## A numerical search through crystals of space group P-4m2 for a wanted band gap

Using VASP 6.6.1 with LAK, I determine which of 12 crystals of space group P-4m2 has a band gap of 1.08 eV, to within 0.08 eV, by calculating one candidate after another.

Known values of the formation energy, from earlier calculations, for each candidate:

```
candidate,formation energy (eV/atom)
HfSiGe2,0.40
CuInS2,-0.78
AlSbAs2,0.01
LuNbO4,-3.22
LaNbO4,-3.10
GeSn2C,0.62
GaIn3N4,-0.27
TaSiC2,0.17
GeSnC2,0.62
ScNbO4,-3.22
ZnSnP2,-0.31
Al2AsN,-0.64
```

For crystals of space group P-4m2, earlier results show the formation energy and the band gap mostly moving in opposite directions: a higher formation energy, a smaller band gap. I choose the candidates with this in mind.

For the first candidate, AlSbAs2, the result is 0.00 eV. Too low. The next candidate has a lower formation energy: CuInS2 (-0.78 eV/atom). The result is 0.49 eV. Since the result falls short of the target, I choose LaNbO4, with a lower formation energy of -3.10 eV/atom. It yields 1.83 eV. Outcome: no crystal found. The window for the formation energy set by the results and the search rule runs from -3.10 eV/atom to -0.78 eV/atom, and I have no untried candidate inside it. Closest result: CuInS2, 0.49 eV.